We wish to determine the share of Sr replaced by Ca that brings the density of SrSe (rock salt) to 4.61 g/cm³, to within 0.04 g/cm³. The calculations are made in VASP 6.6.1 with PBEsol. Only the settings 0, 25, 75 and 100 % are available for the calculations.

At 75 %, the calculated value is 4.09 g/cm³. Because the value is too low and one run gives no sense of direction, we make a second run, at 25 %. This gives 4.46 g/cm³. A linear estimate from the last two runs places the target near 5 %. The closest setting we can use is 0 %, and there the result is 4.63 g/cm³. The value of 4.63 g/cm³ at 0 % lies within the tolerance of the target, 4.61 g/cm³, so no further runs are required. The search took three runs.